At what share of In replaced by Sc does the density of AlGa4In3As8 (Pm) reach 5.34 g/cm³, within 0.04 g/cm³? This is determined by calculations with LDA in CP2K 2026.2. Runs can be carried out at the following settings only: 0, 33.3, 66.7 and 100 %.

At 66.7 %, the first calculation yields 4.76 g/cm³. As the value is below the target and one run cannot show the direction, the next run is at 33.3 %. The result is 5.06 g/cm³. Drawing a straight line through the last two results places the target at about 2 %. The run is made at 0 %, the nearest setting, and gives 5.36 g/cm³. Since this is within the tolerance, the search is closed, having taken three runs in total.